**Search over pressure for a chosen lattice parameter a of TiSnPb2O6 (P4/mmm)**

Using LDA in SIESTA 5.4.2, I searched for the pressure at which TiSnPb2O6 (P4/mmm) has a lattice parameter a of 3.980 Å, to within 0.004 Å. The available runs cover 0, 3, 6 and 9 GPa and nothing in between.

Starting at 0 GPa, I obtain 3.993 Å.
With the value too high, I used what is known from physics: pressure usually shortens the lattice parameters. That pointed me to 3 GPa, and the run gave 3.972 Å.
This search has no successful setting. Between the neighbouring settings 0 GPa and 3 GPa the result passes the target of 3.980 Å, but neither run lands within the tolerance. I record 3 GPa, at 3.972 Å, as the closest. A straight line between the two results crosses the target at about 1.9 GPa.